We determine the biaxial strain in its plane for which the mean nearest-neighbour distance of Cu2WS4 (single layer) comes to 2.2676 Å, within 0.0007 Å, by a sequence of calculations with PET-OMat-S in UPET. At settings other than 0, +1, +2 and +4 %, no runs could be done.

Starting at +1 %, one obtains 2.2706 Å. The current result is too high, and stretching a crystal usually moves its atoms apart. This fixes the side on which the next setting is chosen. At 0 % the calculation gives 2.2675 Å.

This result is close enough to the target of 2.2676 Å, so the search stops here, after two runs in total. Interpolation between the runs places a value of exactly 2.2676 Å at about +0.03 %.